## Finding the share of Li replaced by K at which Li2O (antifluorite) reaches a target mean nearest-neighbour distance

For Li2O (antifluorite), we look for the share of Li replaced by K that brings the mean nearest-neighbour distance to 2.559 Å, allowing a deviation of 0.040 Å, and we do so by running PBEsol calculations in the unnamed code. We should keep in mind that runs are possible only at 0, 12.5, 62.5, 87.5 and 100 %.

Starting at 100 %, we obtain 2.743 Å.
A value that is too high at an end of the range tells us which way to go, since settings exist on one side only. The next step is 87.5 %, and this run gives 2.645 Å.
Going on in the same direction, to 62.5 %, because the last step did not go far enough, we obtain 2.534 Å.
Since this is within the tolerance of the target, the search ends at this point.
To reach exactly 2.559 Å, interpolation between the runs indicates a setting of about 68.1 %.